The question was which of 14 crystals that contain germanium would reach a band gap of 4.04 eV, to within 0.10 eV. To answer it, the band gap was calculated for one candidate after another with revPBE+D3(BJ), using CP2K.

The known mean atomic mass of the candidates is listed in the next table.

| candidate | structure | mean atomic mass (u) |
|---|---|---|
| CaGe2Sn2 | P-3m1 | 84.6 |
| SiGeO4 | P6_3mc | 27.5 |
| SiGe5N8 | Pm | 35.9 |
| CaSi2Ge2 | P-3m1 | 48.3 |
| GeO2 | I-42d | 34.9 |
| Ge3N4 | P6_3/m | 39.1 |
| GeO2 | I4_1/amd | 34.9 |
| SiGe2C | P-4m2 | 46.3 |
| SiGeO4 | P321 | 27.5 |
| MgGeAs2 | I-42d | 61.7 |
| GeC | zinc blende | 42.3 |
| ZnGeP2 | I-42d | 50.0 |
| Si2GeSnO8 | Pmmm | 31.3 |
| Ge2N2O | Cmc2_1 | 37.9 |

The choice was guided by earlier results for crystals that contain germanium, in which a higher mean atomic mass was mostly found together with a smaller band gap.

1. The first candidate was Ge3N4, with a calculated band gap of 2.15 eV.
2. The value was too low. The next candidate therefore had a lower mean atomic mass: SiGeO4 (P6_3mc), with 27.5 u, which gave 4.05 eV.

This identified the crystal that had been sought, so no more candidates were checked.